For MoSeS (P6_3mc), the strain along [1-100] under uniaxial stress is varied until the density comes within 0.004 g/cm³ of 6.391 g/cm³, with each setting calculated in GPAW at the LDA level. No setting other than -0.8, 0, +0.8 and +1.6 % can be used in a run.

Starting at 0 %, the first result is 6.359 g/cm³. Because stretching a crystal usually lowers its density and the current value is too low, -0.8 % is chosen for the next run. It yields 6.388 g/cm³. This result is accepted as within the tolerance, and the search is concluded.